The aim here is to find the strain along [1-100] under uniaxial stress at which Bi2Te3 (R-3m) has a mean nearest-neighbour distance of 3.076 Å, within 0.001 Å. The calculations use HSE06+D3 in VASP. We only have calculations at -3.6, -2.4, -1.2 and 0 %, so those are the settings to choose from.

A first calculation at 0 % comes out at 3.085 Å. So far the result is too high. We know that stretching a crystal usually moves its atoms apart, so the search moves to -2.4 %. That run gives 3.067 Å. A linear estimate from the last two runs points to about -1.2 %. We use -1.2 %, the closest setting available, and get 3.076 Å. That is within the tolerance, so the search stops here.

For reference, this is the full set of runs, in the order in which we made them.

| strain (%) | mean nearest-neighbour distance (Å) |
|---|---|
| 0 | 3.085 |
| -2.4 | 3.067 |
| -1.2 | 3.076 |